Among 15 crystals that contain fluorine, we want one whose volume per atom comes to 12.9 Å³, within 0.6 Å³. The calculations use PBE in VASP 6.6.1, one candidate at a time.

We already have the mean atomic mass for all candidates, as listed here:

| candidate | structure | mean atomic mass (u) |
|---|---|---|
| TiCl2F | P-6m2 | 34 |
| HfCl2F2 | Cmmm | 57 |
| PrAlF | P4/mmm | 62 |
| CuF | CsCl type | 41 |
| EuZrF4 | P4/mmm | 53 |
| ZrF3 | Cmmm | 37 |
| YTe2F | P4/mmm | 91 |
| Sc2NF3 | P6mm | 27 |
| ZrF2 | P1 | 43 |
| Co2F | antifluorite | 46 |
| La2AlF | P4/mmm | 81 |
| KMgF3 | P4/mmm | 24 |
| PrAlF | P4/nmm | 62 |
| Na6H5F | P4/mmm | 13 |
| Y3Si2F | P-6m2 | 57 |

Earlier results for crystals that contain fluorine show that those with a higher mean atomic mass mostly have a larger volume per atom. We use this to guide our choice.

First we calculate ZrF3 and get a volume per atom of 10.2 Å³. The value is below the target. We move to a higher mean atomic mass and pick Co2F, with 46 u, which gives 12.5 Å³. This crystal matches the target of 12.9 Å³, so we are done after two runs.